Problem: at which share of Ge replaced by Sb does the lattice parameter b of Ge3C (C2/m) reach 7.3580 Å, within 0.0020 Å? I answer this with r2SCAN calculations in the unnamed code. Only the following settings can be computed: 0, 3.33, 8.33 and 16.67 %.

A first run at 16.67 % yields 7.3760 Å. Starting from the extreme setting gave a value that is too high, so I move inward to 3.33 %. The result is 7.3590 Å. That is close enough to the target of 7.3580 Å, and I stop.